Tuning the volume per atom of Ag (fcc) by varying the share of Ag replaced by Pd

Using PBEsol in VASP 6.6.1, we searched for the share of Ag replaced by Pd at which the volume per atom of Ag (fcc) came to 14.58 Å³, within 0.10 Å³. For this question, the available settings were 0, 25, 50, 75 and 100 %, and each run used one of these values.

The first run, at 0 %, gave 16.64 Å³. With the first result too high at the outermost setting, only one direction was left to search. I then ran 25 %, and it gave 16.03 Å³.

A straight line through the last two runs reached the target at about 84 %. The nearest available setting was 75 %, which gave 14.98 Å³. A linear estimate based on the last two runs gave about 94 %. The run at the nearest available setting, 100 %, gave 14.52 Å³. The result was within the tolerance, and the search ended here after four runs.